This section records a search among 12 crystals that contain terbium for one with a volume per atom of 18.7 Å³, within 0.3 Å³. Each candidate was calculated in turn with PBE in VASP 6.6.1. Below, each candidate is listed with its known mean atomic mass.

<table>
<tr><th>candidate</th><th>mean atomic mass (u)</th></tr>
<tr><td>TbMnSi (Pnma)</td><td>80.65</td></tr>
<tr><td>Tb3Mn2C6 (P6_3/m)</td><td>59.88</td></tr>
<tr><td>TbAl4Ni (Cmcm)</td><td>54.26</td></tr>
<tr><td>TbMnB3 (Cmcm)</td><td>49.26</td></tr>
<tr><td>TbCo8As2P3 (Pmmn)</td><td>62.37</td></tr>
<tr><td>TbFe10Si2 (Immm)</td><td>59.50</td></tr>
<tr><td>TbNi4As2 (P4_2/mnm)</td><td>77.65</td></tr>
<tr><td>Tb2Mn11Fe6 (R-3m)</td><td>66.17</td></tr>
<tr><td>Tb2MnCrC4 (Pmmn)</td><td>59.10</td></tr>
<tr><td>Tb3Ni3Ge4 (I-43d)</td><td>94.34</td></tr>
<tr><td>Tb2NiAs2 (P6_3/mmc)</td><td>105.28</td></tr>
<tr><td>TbAl2Ni9 (I4_1/amd)</td><td>61.76</td></tr>
</table>

I relied on a trend seen in earlier results for crystals that contain terbium: where the mean atomic mass is higher, the volume per atom is mostly larger as well.

My first calculation was for Tb2MnCrC4. The result is 12.1 Å³.

Too low, so I looked for a higher mean atomic mass and took Tb3Ni3Ge4 (94.34 u). The result is 18.7 Å³.

I therefore take this crystal as the answer to the search, after two runs in total.